Screening films with (100) faces by ionisation energy

Among 12 films with (100) faces, which one reaches an ionisation energy of 5.56 eV, within 0.03 eV? We calculate the ionisation energy with r2SCAN+D3(BJ) in GPAW, candidate by candidate. The geometries come from an earlier relaxation with PBEsol.

For each candidate, earlier calculations provide the band gap. These values are collected below.

| candidate | crystal structure | film | band gap (eV) |
|---|---|---|---|
| ZnCd2SeS2(100) | I-4m2 | 8.1 Å | 1.971 |
| Al2Ga2In2Sb3As3(100) | – | 8 Å, Sb at the surface | 0.567 |
| Ga3As2P(100) | I-4m2 | 7.9 Å | 1.300 |
| GaInP2(100) | Pmn2_1 | 10.0 Å | 1.346 |
| Al2Ga2In2As3P3(100) | – | 8 Å, P at the surface | 1.364 |
| Ga5As3P2(100) | Imm2 | 7.9 Å | 1.361 |
| GaIn2AsP2(100) | Imm2 | 8.2 Å | 1.437 |
| AlGaInAs3(100) | – | 8 Å, As at the surface | 1.257 |
| Al2GaAs3(100) | I-4m2 | 6.0 Å | 0.515 |
| Ga2InAs2P(100) | I-4m2 | 8.1 Å | 1.147 |
| GaIn2P3(100) | I-4m2 | 4.0 Å | 1.815 |
| SiGeO4(100) | P2_1 | 4.4 Å | 4.991 |

Earlier results for films with (100) faces show a trend. Those with a larger band gap mostly have a higher ionisation energy. We use this to guide the choice. The first candidate is Al2GaAs3(100). Its ionisation energy comes out as 5.50 eV. Below the target, so we move to a larger band gap. Al2Ga2In2Sb3As3(100) (0.567 eV) yields 4.53 eV. The rule of thumb does not hold for Al2Ga2In2Sb3As3(100). Its result moved away from the target. Clearly, the band gap is not the only factor. We are below the target. We pick a crystal with a larger band gap. That is ZnCd2SeS2(100), with 1.971 eV, and it gives 5.94 eV. Linear estimate from the last two results: band gap about 1.593 eV. Closest remaining candidate GaIn2AsP2(100) (1.437 eV) gives 5.33 eV. The linear estimate from the last two results is a band gap of about 1.638 eV. Among the remaining candidates, GaIn2P3(100) is nearest, with 1.815 eV. The result is 5.55 eV. This is the crystal we wanted. No further candidates are needed.